Which of the films that contain rhodium has the desired net spin moment per atom?

The question is which of 13 films that contain rhodium has a net spin moment per atom of 1.484 μB, within 0.050 μB. The net spin moment per atom was calculated for one candidate at a time, with PBE in VASP. The density of states near the Fermi level of each candidate is known from earlier calculations and is listed below.

| candidate | crystal structure | film | DOS within 0.2 eV of the Fermi level (states/eV per atom) |
|---|---|---|---|
| NiRh2(001) | – | 12 Å, Ni at the surface | 1.66 |
| NiPdRh(0001) | – | 14 Å, Ni at the surface | 1.91 |
| Co4Ni2Rh(11-20) | R3m | 5.1 Å | 1.28 |
| Co2Rh3Ir(100) | – | 13 Å, Co at the surface | 1.38 |
| PdPtRh(0001) | – | 14 Å, Pt at the surface | 2.02 |
| Ni2Rh3(100) | C2/m | 3.8 Å | 1.95 |
| Co4Rh(10-10) | – | 11 Å, Rh at the surface | 1.03 |
| Fe2CoRh(001) | Cmcm | 6.2 Å | 0.73 |
| Co2RhRu(110) | P4/mmm | 7.4 Å | 1.70 |
| Zr2Fe3Rh5(110) | – | 11 Å, Zr at the surface | 1.04 |
| AlFeRh2(110) | – | 8 Å, Fe at the surface | 0.67 |
| CoRh(11-20) | WC type | 4.0 Å | 1.37 |
| Co3Ag2Rh(11-20) | – | 8 Å, Rh at the surface | 1.29 |

Earlier results for films that contain rhodium show that those with a higher density of states near the Fermi level mostly have a smaller net spin moment per atom, and this is used to guide the choice of candidates. Starting with Co3Ag2Rh(11-20), the result is 1.093 μB. That is too low, so the next candidate should have a lower density of states near the Fermi level: Co4Rh(10-10), at 1.03 states/eV per atom. It gave 1.504 μB. With this result, the crystal sought has been found, after two runs.